The question was at which biaxial strain in the (001) plane the in-plane stress of AlAgSe2 (I-42d) reached 0.542 GPa, within 0.060 GPa. It was answered with AM05 calculations in VASP. Runs were available for -1, -0.5, +0.5 and +1 %, and only for these.

A first run was made at +0.5 %. It gave 0.277 GPa. The value so far was too low. Because more stretching needs more tensile stress, the next run used +1 %, which gave 0.548 GPa. The search ended here, since the result was within the tolerance.